Which biaxial strain in the (110) plane gives In2AsP (P-4m2) the wanted maximum zone-centre phonon frequency without LO shift

This entry looks for the biaxial strain in the (110) plane at which In2AsP (P-4m2) has a maximum zone-centre phonon frequency without LO shift of 301.52 cm⁻¹, within 0.80 cm⁻¹. The runs use PET-MAD-S 1.6+D3(BJ) in UPET 0.3.1. Only -0.8, 0, +0.8 and +1.6 % can be used as settings.

At -0.8 %, the first result is 303.21 cm⁻¹. The search began at the end of the range. That first value was too high. So the remaining settings all lie on one side. Next comes +0.8 %, which gives 296.54 cm⁻¹.

The target lies between the results at -0.8 % and +0.8 %. The next run is at 0 %, between the two. It gives 299.25 cm⁻¹. The results for -0.8 % and 0 % lie on either side of 301.52 cm⁻¹. These two settings are neighbours, so nothing lies between them. Neither is close enough. -0.8 % comes closest, with 303.21 cm⁻¹. Interpolating in a straight line gives about -0.46 %.